The aim was to find the pressure at which TaVN2 (P-6m2) attained a mean nearest-neighbour distance of 2.119 Å within 0.001 Å. Calculations were performed with r2SCAN in VASP. Only the settings 0, 3, 6 and 12 GPa were available for the calculations.

The starting point was 0 GPa, with a result of 2.128 Å.
Because pressure usually brings the atoms closer together and the last result was too high, the search proceeded to 6 GPa. This run gave 2.115 Å.
A straight line through the last two runs reached the target at about 4.2 GPa. The nearest available setting, 3 GPa, gave 2.121 Å.
Although the target of 2.119 Å lay between the results for the neighbouring settings 3 GPa and 6 GPa, neither was within the tolerance, and the search therefore found no suitable setting. The best result was 2.121 Å, for 3 GPa. Interpolating linearly between the two gave an estimate of about 4.0 GPa.